The question for Ba2IrO4 (I4/mmm) is at which biaxial strain in the (001) plane its volume per atom reaches 15.635 Å³, within 0.030 Å³. I am answering it with r2SCAN+SOC calculations in the unnamed code. My runs are restricted to -1, 0, +1 and +2 %.

My first calculation was at 0 %. The result is 15.416 Å³.

The value so far was too low. Since stretching a crystal usually gives it more volume, I moved to +2 %, on the side this points to, and obtained 15.841 Å³.

From a straight line through the two most recent points, the target should be near +1.0 %. Running at +1 %, the closest available setting, gives 15.628 Å³.

With that, the target of 15.635 Å³ is met within the tolerance, after three runs in total.